The biaxial strain in the (0001) plane is varied until the volume per atom of AlGa2InO6 (R3) comes to 10.485 Å³, within 0.010 Å³. The runs use MACE-MPA-0 in MACE 0.3.16. The available settings are -1, -0.5, 0, +0.5 and +1 %, and no others can be run.

A first run at 0 % gives 10.353 Å³. The current result is too low, and stretching a crystal usually gives it more volume. The search therefore continues with +1 %, which gives 10.485 Å³. That lies within the tolerance around the target of 10.485 Å³. The search stops here.